Calculations with PBEsol, performed in VASP, are used to find the biaxial strain in the (100) plane that brings the mean nearest-neighbour distance of IrRuO4 (Cmmm) to 1.941 Å within 0.001 Å. Only the settings -2.25, -1.5, -0.75 and 0 % could be sampled in the runs.

A first run at 0 % gives 1.946 Å. Because stretching a crystal usually moves its atoms apart, and the current value is too high, the search was moved to -0.75 %. There, 1.941 Å was obtained. The target value, 1.941 Å, is thus reached within the tolerance, and the search was stopped.